Here the question is which of 12 films with (100) faces gives a work function of 5.217 eV. A deviation of 0.040 eV is allowed. The work function is calculated candidate by candidate, using PBEsol in GPAW 26.7.0. Earlier calculations give the mean nearest-neighbour distance of each candidate. The table lists them.

| candidate | crystal structure | film | mean nearest-neighbour distance (Å) |
|---|---|---|---|
| InCu2Au2Sn(100) | I4mm | 6.0 Å | 2.65 |
| Fe3Co(100) | Pmma | 7.9 Å | 2.41 |
| TiPtSi2(100) | Pmn2_1 | 8.0 Å | 2.50 |
| NbAs(100) | I4_1md | 3.4 Å | 2.50 |
| Hf3Ge2(100) | P4/mbm | 14.2 Å | 2.69 |
| TaMoSi2Ge2(100) | C2/m | 16.3 Å | 2.63 |
| TaGa3(100) | I4/mmm | 9.5 Å | 2.68 |
| InTlPd6(100) | – | 8 Å, Tl at the surface | 2.73 |
| NbW(100) | Cmmm | 6.4 Å | 2.64 |
| Si3GeC2(100) | Imm2 | 4.8 Å | 1.95 |
| CoIrSi2(100) | P2_1 | 9.1 Å | 2.31 |
| CuAuBi(100) | P4/nmm | 6.3 Å | 2.68 |

For films with (100) faces, earlier results link two properties. When the mean nearest-neighbour distance is larger, the work function is mostly smaller. The search follows this trend.

Start with Fe3Co(100). The calculation gives 4.968 eV. This lies below the target. A smaller mean nearest-neighbour distance should help. CoIrSi2(100) is taken next, with a mean nearest-neighbour distance of 2.31 Å. The result is 4.875 eV. The result for CoIrSi2(100) moved away from the target. This goes against the rule of thumb. So the mean nearest-neighbour distance is not all that counts. The search goes on. Since that's too low, we look for a smaller mean nearest-neighbour distance. For Si3GeC2(100) the mean nearest-neighbour distance is 1.95 Å, and the result is 5.200 eV. This crystal meets the target of 5.217 eV. The search is complete.